Among 9 crystals with the rock-salt structure, the search looks for a minimum direct gap of 7.3 eV, within 0.3 eV. Each candidate is calculated in turn with r2SCAN+SOC in VASP 6.6.1.

For each candidate, the mean nearest-neighbour distance from earlier calculations is as follows.

```
candidate,mean nearest-neighbour distance (Å)
YN,2.448
SnSe,3.001
SnS,2.899
AgBr,2.891
LiCl,2.554
AlN,2.017
LiBr,2.739
NaBr,2.966
GaN,2.112
```

Guide for crystals with the rock-salt structure, from earlier results: a larger mean nearest-neighbour distance mostly comes with a smaller minimum direct gap.

First: NaBr, with a minimum direct gap of 4.9 eV. Too low, so next is LiCl, with its smaller mean nearest-neighbour distance (2.554 Å). It comes out at 7.3 eV. That matches the target of 7.3 eV, so this is the crystal sought. The search ends after two runs.